It is to be determined which of 12 crystals that contain magnesium reaches a bulk modulus of 55 GPa, with a tolerance of 6 GPa. The calculations are run one candidate at a time in SIESTA 5.4.2, with LDA.

For reference, volume per atom is listed below for all candidates, taken from calculations made earlier.

| candidate | structure | volume per atom (Å³) |
|---|---|---|
| Mg3AsP | Pmm2 | 22.606 |
| Na2MgZnAs2 | P-4m2 | 20.229 |
| MgCl2 | Pnnm | 20.490 |
| MgSiAs2 | I-42d | 23.009 |
| Mg4AsBr5 | P-62m | 27.415 |
| Mg3CdTe2SeS | Pmm2 | 28.436 |
| Li2Mg | cubic Laves | 18.445 |
| MgCd2F6 | P-3m1 | 11.615 |
| Mg5TeSe4 | I-4m2 | 27.034 |
| Mg2SiGeO6 | C2/m | 8.504 |
| Mg2ZnCdO4 | P4/mmm | 10.291 |
| MgO | rock salt | 9.174 |

Earlier results for crystals that contain magnesium show that those with a larger volume per atom mostly have a lower bulk modulus. This was used to guide the choice of candidates.

First, MgSiAs2 is tried, giving 65 GPa.

With the result above the target, Mg5TeSe4 is calculated next, as its volume per atom of 27.034 Å³ is larger. This yields 50 GPa.

Since the result lies within the tolerance of the target, the search among the crystals is ended here, after two runs.